The question is at which biaxial strain in the (001) plane the in-plane stress of LiAl (Fd-3m) comes to 0.781 GPa, within 0.080 GPa. It is settled by SevenNet-l3i5 calculations run in SevenNet. Calculations are available at -1.5, -0.75, +0.75 and +1.5 % and at no other settings.

Starting at +0.75 %: 0.412 GPa. Current result too low, and more stretching needs more tensile stress, so the search moves to +1.5 %. Result: 0.823 GPa. Close enough to 0.781 GPa, and the search stops here.